Calculations with r2SCAN, performed in the unnamed plane-wave code, are used to determine the pressure at which Hf2SiC (Pmmn) attains a lattice parameter b of 5.111 Å, to within 0.007 Å. The set of settings at which calculations were possible is limited to 0, 3, 6 and 12 GPa.

The first calculation, at 3 GPa, gives 5.075 Å. The search has so far produced a value that is too low. As pressure usually shortens the lattice parameters, the next run is made at 0 GPa, which returns 5.113 Å. The search is thus complete after two runs: 0 GPa gives 5.113 Å, which is within the tolerance.